A target volume per atom of 17.24 Å³, with a tolerance of 0.02 Å³, is set for BeSe (zinc blende). The required strain along [110] under uniaxial stress is located by calculations with MS2 in GPAW 26.7.0. No settings other than -2, -1, 0, +1 and +2 % can be used for runs.

The first run, at 0 %, gives 17.04 Å³. Because stretching a crystal usually gives it more volume, and the value so far is too low, the search was moved to +1 %. A value of 17.14 Å³ was found. A linear estimate from the last two runs places the target at about +2.0 %. The run is made at +2 %, the nearest available setting, and gives 17.24 Å³. The tolerance is met, and the search is concluded after three runs.